**Search over pressure for a chosen density of TaVN2 (P4/mmm)**

For TaVN2 (P4/mmm), the pressure that gives a density of 11.358 g/cm³, within 0.020 g/cm³, is sought with PBEsol calculations in VASP. The search is limited to runs at 0, 2.5, 5 and 10 GPa.

Run one: 0 GPa, with 11.207 g/cm³. The value so far is too low. Since pressure raises the density, the next run uses 2.5 GPa, which gives 11.287 g/cm³. A straight line through the last two runs reaches the target at about 4.7 GPa. The nearest available setting, 5 GPa, gives 11.365 g/cm³. This is within tolerance of the target, 11.358 g/cm³, and the search ends after three runs.